For Al2InSb3 (P3m1), the strain along [0001] under uniaxial stress is varied until the mean nearest-neighbour distance reaches 2.6855 Å within 0.0007 Å. All runs use PBEsol in VASP 6.6.1. Only the settings -0.5, 0, +0.5 and +1 % are supported for runs.

The initial run is made at 0 % and gives 2.6896 Å.

The current value is too high. Since stretching a crystal usually moves its atoms apart, the next run uses −0.5 %, which gives 2.6852 Å.

This is within the tolerance of the target, and the search ends after two runs.